I want to find, among 14 sheets that contain hafnium, one with a band gap of 1.02 eV, within 0.04 eV. I compute the candidates one after another with PBE+D3(BJ) in VASP 6.6.1. Before starting, I collect the known mean nearest-neighbour distance of each candidate from earlier calculations in a table.

```
candidate,form,mean nearest-neighbour distance (Å)
ZrHfTeS3,single layer,2.59
Zr2Hf2Se3S5,2 layers,2.57
Zr2HfTiS8,2 layers,2.43
HfS3,3 layers,2.33
ZrHfTiSe6,single layer,2.61
ZrHfSeS5,2 layers,2.38
Hf4TiS10,single layer,2.50
ZrHf2Te3Se3,single layer,2.74
ZrHf2TiBr4N4,single layer,2.27
HfPtTe2S2,single layer,2.53
ZrHfAs2Br2,2 layers,2.67
Zr2HfSe6,2 layers,2.67
ZrHfSe6,single layer,2.56
Hf4Te3Se4S,2 layers,2.67
```

Guide for the search: among sheets that contain hafnium, earlier results show that a larger mean nearest-neighbour distance mostly comes with a smaller band gap. Run 1: ZrHfSeS5, with a band gap of 0.75 eV. Since the result falls short of the target, I choose ZrHf2TiBr4N4, with a smaller mean nearest-neighbour distance of 2.27 Å. It yields 1.41 eV. I estimate with a straight line through the last two results that the target lies at a mean nearest-neighbour distance of about 2.33 Å. The nearest remaining candidate, HfS3 (2.33 Å), gives 1.03 eV. This is the crystal sought. The search is complete.